Finding the biaxial strain in the (001) plane that gives VO2 (Pnma) a chosen mean nearest-neighbour distance

At which biaxial strain in the (001) plane does the mean nearest-neighbour distance of VO2 (Pnma) come to 1.849 Å? The tolerance is 0.001 Å. To answer this, I ran PBE calculations in VASP 6.6.1. Runs are possible only at the following settings: 0, +1.5, +3 and +4.5 %.

The first calculation is at 0 %. The result is 1.832 Å. So far the result is too low. Since stretching a crystal usually moves its atoms apart, the next setting should be +3 %. The run with +3 % gives 1.844 Å.

A linear estimate from the last two runs puts the target near +4.2 %. The closest setting I can use is +4.5 %. The result there is 1.849 Å. This value is close enough to 1.849 Å. No further runs are needed.